## Finding the pressure that gives SiGe (P3m1) a chosen lattice parameter c

Using Tersoff in LAMMPS 22 Jul 2025, I searched for the pressure at which SiGe (P3m1) has a lattice parameter c of 12.7179 Å, with a tolerance of 0.0090 Å. In practice, runs were possible at the following settings and no others: 0, 1, 2 and 4 GPa.

At 0 GPa, the first calculation gives 12.7925 Å. It is known that pressure usually shortens the lattice parameters. As the result up to this point was too high, this pointed towards 1 GPa, which gave 12.7438 Å. A linear estimate based on the last two runs gives about 1.5 GPa. The nearest available setting is 2 GPa, and there the result is 12.6975 Å. None of the available settings met the tolerance. The target, 12.7179 Å, lies between the results for 1 GPa and 2 GPa, two neighbouring settings, and 2 GPa comes closest with 12.6975 Å. Drawing a straight line between the two results gives an estimate of about 1.6 GPa for the target.